Tuning the density of TiO2 (P4_2/mnm) through the share of Ti replaced by Hf

Sought is the share of Ti replaced by Hf at which TiO2 (P4_2/mnm) has a density of 9.33 g/cm³ (within 0.30 g/cm³). Calculations with CHGNet 0.3.0 in the chgnet package are used for this. No settings other than 0, 25, 50, 75 and 100 % are accessible for the runs.

A first run at 25 % gives 5.57 g/cm³.

The result is too low, and the direction cannot be told from a single run. At 50 %, 6.87 g/cm³ is then found.

From a straight line through the last two results, the target is expected near 97 %. The run is made at 100 % and gives 9.16 g/cm³.

With this, the target of 9.33 g/cm³ is met within the tolerance, and the search is ended.

The runs described in this section are listed below in chronological order.

| share replaced (%) | density (g/cm³) |
|---|---|
| 25 | 5.57 |
| 50 | 6.87 |
| 100 | 9.16 |